Search among films with (11-20) faces for a given electron affinity

Which of the 14 films with (11-20) faces has an electron affinity of 3.3 eV, within 0.1 eV, is found by calculating candidates in turn with PBE0 in the unnamed plane-wave code. The geometries come from an earlier relaxation with PBE.

Previous calculations provide the band gap of all candidates. They are collected in the following table.

```
candidate           crystal structure             film  band gap (eV)
Ga3InSb4(11-20)                   R3m           11.2 Å           1.61
Al2Ga2SbAs3(11-20)                R3m           10.4 Å           1.84
Cd3Hg2SeS4(11-20)                 R3m            8.5 Å           2.65
Ga4SbAsP2(11-20)                  R3m           10.2 Å           1.90
KYF4(11-20)                      R-3m            6.0 Å           8.94
Sc2SeC(11-20)                     R3m           11.4 Å           2.53
Ga2InAs2P(11-20)                 P3m1            8.2 Å           2.49
In2CS(11-20)                      R3m            5.8 Å           1.66
Si5Sn(11-20)                     P3m1  4.0 Å, H-capped           3.45
Zn2Cd2Te3Se(11-20)                R3m           11.1 Å           2.72
Ga5As2P3(11-20)                   R3m            4.0 Å           3.15
In4P3N(11-20)                     R3m           10.2 Å           1.76
MgAlInO4(11-20)                   R3m            6.6 Å           4.01
MgTiO3(11-20)                     R-3           10.2 Å           5.27
```

Among films with (11-20) faces, a larger band gap has mostly gone with a smaller electron affinity in earlier results. The search uses this as a guide. For In4P3N(11-20), the first candidate, the calculated electron affinity is 4.2 eV. To lower the result, MgAlInO4(11-20) is taken next, with a larger band gap of 4.01 eV. It gives 3.2 eV. With 3.2 eV, MgAlInO4(11-20) fulfils the condition after two runs.